Among 12 crystals that contain nickel, which one has a longitudinal speed of sound close to 6.31 km/s? We accept anything within 0.10 km/s. Each run is a PET-OMat-S calculation in UPET. Before any run, we have the mean atomic mass of each candidate. It is listed below.

| candidate | mean atomic mass (u) |
|---|---|
| TaAlCoNi (P4mm) | 81 |
| Co2Ni3O5 (R-3m) | 37 |
| Ni3PdPt2SiGe2 (Pm) | 94 |
| NiCuAuPt (Pmm2) | 129 |
| NiPd3 (Cu3Au type) | 94 |
| Co2NiRuSi8 (Cm) | 42 |
| Nb2Al3Ni (P6_3/mmc) | 54 |
| Fe2Ni (antifluorite) | 57 |
| Co2Ni9Pt (P-3m1) | 70 |
| NiPtW2 (Pmm2) | 155 |
| Zr2NbNiSi4 (Pm) | 56 |
| HfVNi4 (Pmmn) | 77 |

We can lean on earlier results for crystals that contain nickel. In those, the longitudinal speed of sound is mostly lower where the mean atomic mass is higher. So we pick candidates with that in mind. The search begins with NiCuAuPt. Its longitudinal speed of sound is 4.04 km/s. We fell short. So we pick Nb2Al3Ni, which has a lower mean atomic mass of 54 u. The result is 7.01 km/s. Use the last two results for a linear estimate. It gives a mean atomic mass near 72 u. The best match left is Co2Ni9Pt, at 70 u, which gives 5.58 km/s. A linear estimate from the last two points says the mean atomic mass should be about 62 u. The closest remaining candidate is Fe2Ni, with 57 u. Its result is 4.21 km/s. That is a step back. Fe2Ni moved away from the target, against the trend. So the mean atomic mass alone does not decide it. We fell short. So we pick Zr2NbNiSi4, which has a lower mean atomic mass of 56 u. The result is 6.31 km/s. That is close enough to the target. This crystal is the one, and it took five runs to find.